## A crystal with a specified effective electron mass from among sheets that contain antimony

We sought which of 8 sheets that contain antimony has an effective electron mass of 0.785 mₑ, within 0.030 mₑ, calculating the effective electron mass one candidate at a time with rVV10 in the unnamed code.

The following table collects the band gaps of the candidates, which are known from earlier calculations.

| candidate | form | band gap (eV) |
|---|---|---|
| MnSb2F12 | 2 layers | 1.15 |
| Bi3SbTe5Se | single layer | 0.82 |
| Sb6Te4Se4S | 2 layers | 0.36 |
| InSbS | 4 layers | 0.90 |
| Bi3SbTe6 | 2 layers | 0.45 |
| BiSbTeSe2 | 2 layers | 0.48 |
| ScGe2SbS5 | single layer | 0.95 |
| ScSbTe2Se | single layer | 0.90 |

The choice among the candidates is guided by earlier results for sheets that contain antimony, in which a larger band gap mostly came with a larger effective electron mass.

1. For the first candidate, Bi3SbTe5Se, the calculation gives 0.093 mₑ.
2. Being too low, this led us to a candidate with a larger band gap, namely InSbS (0.90 eV), for which the calculation gives 0.176 mₑ.
3. Since the result falls short of the target, we moved to a larger band gap and calculated MnSb2F12 (1.15 eV), obtaining 0.773 mₑ.

The search therefore ends with this crystal, which is the one that was sought.